To identify which of 10 films that contain selenium reaches an ionisation energy of 6.932 eV within 0.070 eV, the ionisation energy is calculated candidate by candidate with HSE06@PBE as implemented in GPAW 26.7.0. The crystal structures had previously been relaxed with PBE. Values of the band gap are available from earlier calculations for all candidates and are collected in the table below.

\begin{tabular}{lrrr}
\hline
candidate & crystal structure & film & band gap (eV) \\
\hline
Cd3SeS2(11-20) & P3m1 & 4.3 Å & 2.866 \\
SnSe2(110) & I-42d & 13.4 Å & 2.061 \\
Bi2Se3(100) & Pnma & 5.8 Å & 1.569 \\
Pb2SeS(110) & P4mm & 12.3 Å & 1.667 \\
Na2Nb2SeO5(10-11) & – & 9 Å, Se at the surface & 3.802 \\
ZnCd2Se3(100) & I-4m2 & 8.5 Å & 2.195 \\
BaSeS(010) & Cc & 9.9 Å & 2.244 \\
Al2SeS(100) & Pmn2\_1 & 5.6 Å & 1.267 \\
PbSeO3(001) & P2\_1/m & 6.4 Å & 4.960 \\
Cd3Te2Se(010) & Imm2 & 13.8 Å & 1.696 \\
\hline
\end{tabular}

Earlier results for films that contain selenium show that those with a larger band gap mostly have a higher ionisation energy. This trend was used to guide the choice of candidates. The search is begun with Cd3SeS2(11-20), giving 6.554 eV. The value is too low, and Na2Nb2SeO5(10-11), having a larger band gap of 3.802 eV, is therefore examined. It gives 6.866 eV. The target of 6.932 eV is reached within the tolerance, and the search was completed after two runs with this crystal.